The aim is to find the share of Zr replaced by Hf at which the formation energy of ZrTiH2 (Pm) equals -0.451 eV/atom to within 0.001 eV/atom. I use vdW-DF-cx calculations carried out with SIESTA 5.4.2. The settings available to me were 0, 33.3, 66.7 and 100 %, and I have no results in between.

I begin at 100 %, where I find -0.439 eV/atom. I began at an extreme of the setting range and obtained a value above the target. That left settings on one side only, and I continued with 33.3 %, which yielded -0.446 eV/atom. The last step went in the right direction but not far enough, so I continue to 0 %. This gives -0.451 eV/atom. This matches the target of -0.451 eV/atom within the tolerance, so I stopped the search after three runs.